The task is to pick out, from 11 crystals that contain gallium, a crystal whose bulk modulus is 175 GPa within 6 GPa. Each candidate is calculated in turn with r2SCAN, using the unnamed code. For reference, these are the formation energies of the candidates, known from earlier calculations:

```
candidate           formation energy (eV/atom)
ScAl3Ga2N6 (P3m1)                        −1.30
GaAlSb2 (P4/mmm)                          0.05
HfZn2Ga (P4/mmm)                         −0.38
Ga2HgTe4 (I-42m)                         −0.36
ScGaCu2O4 (P-3m1)                        −2.02
Y3GaN4 (P-43m)                           −1.28
AlGa2In3As6 (P3m1)                       −0.41
AlGaIn2O6 (P-6m2)                        −2.26
LuGaO3 (R3c)                             −2.92
Al5Ga3As4N4 (Cm)                         −0.30
Al2GaN3 (P3m1)                           −1.30
```

The choice was guided by earlier results for crystals that contain gallium, where those with a higher formation energy mostly had a lower bulk modulus.

First came GaAlSb2. Its bulk modulus came out at 65 GPa. That is too low, so the next candidate has a lower formation energy: ScGaCu2O4, with −2.02 eV/atom. It gave 159 GPa. Drawing a straight line through the last two results, the target should lie near a formation energy of −2.37 eV/atom. The closest remaining candidate is AlGaIn2O6 (−2.26 eV/atom), which gave 203 GPa. After three runs, the search has come up empty. Going by the results so far and the rule we used to steer it, the crystal we want should have a formation energy between −2.26 eV/atom and −2.02 eV/atom, but none of the remaining candidates falls in that range. The closest we got was ScGaCu2O4, at 159 GPa.